The task is to find, among 13 crystals that contain ruthenium, a crystal whose volume per atom is 16.00 Å³ within 0.50 Å³. Each candidate is computed in turn with PBE+U in VASP 6.6.1.

We start from the mean atomic mass, which is known for all candidates:

| candidate | structure | mean atomic mass (u) |
|---|---|---|
| Gd2NiRuO6 | P2_1/c | 57.0 |
| Na2Mn3RuO8 | P6_3mc | 31.4 |
| VFeRuO6 | P4_2nm | 33.8 |
| Gd3Rh4Ru | Cmcm | 123.1 |
| La2NiRuO6 | P2_1/c | 53.4 |
| TaMn2RuO8 | Imm2 | 43.3 |
| SrMn2Ru2O9 | Cmcm | 38.8 |
| CaFe3Ru4O12 | Im-3 | 40.2 |
| Gd2AlRu | P6_3cm | 110.6 |
| Ba3CoRuO6 | C2/c | 60.7 |
| LiGd2RuO6 | P2_1/c | 51.9 |
| Gd2Ni2RuB6 | Cmmm | 54.3 |
| Nd4GdRu8Pb15 | Pm | 166.1 |

Earlier results for crystals that contain ruthenium show that those with a higher mean atomic mass mostly have a larger volume per atom. This guides the choice of the next candidate.

A first calculation on LiGd2RuO6 returns 11.85 Å³. As the value falls short of the target, the next candidate should have a higher mean atomic mass. This is Gd2AlRu, at 110.6 u, which gives 22.80 Å³. By a straight line through the two latest results, the target lies near a mean atomic mass of 74.1 u. Trying Ba3CoRuO6 (60.7 u) gives 15.76 Å³. This is the crystal we were looking for, so the search ends.